This report covers a search among 11 crystals that contain molybdenum for a density of states near the Fermi level of 0.702 states/eV per atom within 0.010 states/eV per atom. Each candidate is calculated separately with r2SCAN in VASP 6.6.1. Prior to these calculations, all structures had been relaxed with PBEsol.

For guidance, the mean atomic mass of each candidate is known and tabulated here.

```
candidate    structure  mean atomic mass (u)
MoP           P6_3/mmc                    63
Mg4MoN4          P-43m                    28
Nb3CrMoN5         P3m1                    50
ZrHfMo4          F-43m                   109
Cr2Mo5            Fmmm                    83
Ta2WMo            Immm                   160
TaNbMo2           C2/m                   116
Co3Mo       Cu3Au type                    68
TaMoC2          P4/mmm                    75
MnMoP2           P-3m1                    53
Sr2NiMoSe6       Fm-3m                    80
```

In earlier results for crystals that contain molybdenum, mean atomic masses and densities of states near the Fermi level mostly moved in the same direction: a higher mean atomic mass, a higher density of states near the Fermi level. This trend guides the selection here.

Run 1: Co3Mo, 0.498 states/eV per atom. This is too low, so a crystal with a higher mean atomic mass is next: TaNbMo2, with 116 u. It gives 0.635 states/eV per atom. Below target. The next candidate, Ta2WMo, has a higher mean atomic mass of 160 u and returns 0.696 states/eV per atom. That matches the target of 0.702 states/eV per atom, so this crystal is the one sought. The search is complete after three runs.